## Search over strain along [0001] under uniaxial stress for a target isotopically pure lattice thermal conductivity at 300 K in MgCdS2 (P3m1)

Sought here is the strain along [0001] under uniaxial stress that gives MgCdS2 (P3m1) an isotopically pure lattice thermal conductivity at 300 K of 10.63 W/(m K) within 0.09 W/(m K). The values come from PET-OMAD-S+D3(BJ) in UPET 0.3.1. At settings other than -1.5, 0, +1.5 and +3 %, no runs can be done.

First run: 0 %, giving 9.50 W/(m K).

Since the value is too low and a single run cannot tell the direction, +1.5 % is tried next, giving 10.20 W/(m K).

From the last two results, a straight line suggests roughly +2.4 %. The nearest choice is +3 %, which gives 10.61 W/(m K).

This falls within the tolerance, so the search for 10.63 W/(m K) ends with three runs.